Finding a target density among crystals with the zinc-blende structure that contain fluorine

The aim is to find, among 10 crystals with the zinc-blende structure that contain fluorine, one with a density of 4.238 g/cm³, within 0.400 g/cm³. Candidates are calculated one by one with PBE in VASP.

Known values of mean atomic mass for the candidates:

| candidate | mean atomic mass (u) |
|---|---|
| InF | 66.91 |
| HfF | 98.74 |
| MoF | 57.47 |
| TeF | 73.30 |
| TaF | 99.97 |
| CaF | 29.54 |
| MgF | 21.65 |
| AsF | 46.96 |
| NaF | 20.99 |
| WF | 101.42 |

Among crystals with the zinc-blende structure that contain fluorine, a higher mean atomic mass mostly goes with a higher density, according to earlier results. The search uses this.

For NaF, the first candidate, the density comes out as 2.081 g/cm³.

The result falls short of the target. Next is a crystal with a higher mean atomic mass, AsF (46.96 u), which gives 3.960 g/cm³.

It matches the target of 4.238 g/cm³. Search complete after two runs.